**Finding the pressure that gives YVCoAu (Amm2) a desired volume per atom**

The question here is at which pressure the volume per atom of YVCoAu (Amm2) reaches 18.1 Å³, within 0.1 Å³. Calculations with PBE in VASP are used to answer it. Calculations are available only at the following settings: 0, 2.5, 5 and 10 GPa.

The search opens with a run at 0 GPa, which gives 19.2 Å³.

The value so far is too high. Since pressure lowers the volume per atom, the next setting to try is 5 GPa, which gives 18.1 Å³.

This is close enough to 18.1 Å³ to end the search, which took two runs in total.